The task was to set the uniaxial strain along z so that AlN (wurtzite) had a shortest interatomic distance of 1.897 Å, within 0.001 Å. Calculations with PBE in the unnamed plane-wave code answered it. The available settings were -3, -2.4, -1.8, -1.2, -0.6 and 0 %. No others could be used.

We started at 0 %. The result was 1.902 Å. The current value was too high. The next step followed from the fact that stretching a crystal usually moves its atoms apart. We chose -1.8 %. It gave 1.894 Å. A linear estimate put the target at about -1.12 %. The next run used -1.2 %, the nearest setting. Result: 1.897 Å. That fell within the tolerance. No further run was needed.